Calculations with PBEsol in SIESTA are used to determine the biaxial strain in the (100) plane at which the strain normal to the plane of NbCr2WN2 (P4/nmm) comes to -0.504 %, within a tolerance of 0.100 %. For this question we are restricted to runs at -1.5, -0.75, +0.75 and +1.5 %.

The search opens with a run at +1.5 %, and the result is -1.095 %. The result up to this point is too low. It is known that a crystal that is stretched in a plane usually gets thinner across it, so the setting has to be shifted accordingly, and with -0.75 % the calculation gives 0.595 %. A linear estimate from the last two runs places the target at roughly +0.71 %, so the next run is at the nearest available setting, +0.75 %. It gives -0.558 %. This meets the target of -0.504 % within the tolerance, and so the search is finished.